At which biaxial strain in the (001) plane does the volume per atom of BN (zinc blende) reach 5.82 Å³, within 0.01 Å³? GFN1-xTB calculations in tblite 0.8.0 answer this. No setting other than -2.4, -1.6, -0.8 and 0 % can be run.

A first calculation at 0 % returns 5.89 Å³. So far the result is too high. Because stretching a crystal usually gives it more volume, the search moves to -0.8 %. The result there is 5.82 Å³. The value falls within the tolerance, and no further runs are needed.